The aim was to find the biaxial strain in the (001) plane at which the isotopically pure lattice thermal conductivity at 300 K of TiCoSb (half-Heusler) reached 16.1 W/(m K), within 0.1 W/(m K). This was determined by calculations with PET-OMAD-S in UPET. The calculations were restricted to 0, +0.8, +1.6 and +2.4 %, and no other settings were available.

At +1.6 %, the initial calculation yielded 17.0 W/(m K). The value was above the target. To establish the direction of change, a second run was made at 0 %, and it gave 18.8 W/(m K). The last two results, joined by a straight line, pointed to roughly +2.40 %. Since +2.4 % was the nearest available setting, the run was made there, giving 16.1 W/(m K). This met the target of 16.1 W/(m K) within the tolerance, and no further runs were made.